The search covers 12 crystals of space group P3m1 that contain bromine and stops at one whose maximum zone-centre phonon frequency without LO shift is 255.24 cm⁻¹, within 10.00 cm⁻¹. Calculations use PBEsol in VASP, one candidate per run.

The table below collects the mean nearest-neighbour distance of all candidates, as obtained in earlier calculations.

| candidate | mean nearest-neighbour distance (Å) |
|---|---|
| Zn2AsBr | 2.4328 |
| LiCrPBr | 2.5058 |
| Ag2BrCl | 2.5753 |
| LuCuBrN | 2.1198 |
| LiCuBrF | 2.0705 |
| Cu2AsBr | 2.3206 |
| Cd2SbBr | 2.7712 |
| CsTiTlBr6 | 2.7042 |
| LiCuIBr | 2.4994 |
| Hg2AsBr | 2.6448 |
| NaAg2IBr2 | 2.8881 |
| CuAgBrCl | 2.3812 |

In crystals of space group P3m1 that contain bromine, the maximum zone-centre phonon frequency without LO shift is mostly lower when the mean nearest-neighbour distance is larger, as earlier results show. The search uses this trend to pick candidates.

First calculated is NaAg2IBr2. Its maximum zone-centre phonon frequency without LO shift comes out as 168.40 cm⁻¹. Since the value is below the target, a crystal with a smaller mean nearest-neighbour distance is chosen next. This is CsTiTlBr6, at 2.7042 Å, and it gives 251.38 cm⁻¹. This crystal is the one that was looked for, and the search ends after two runs.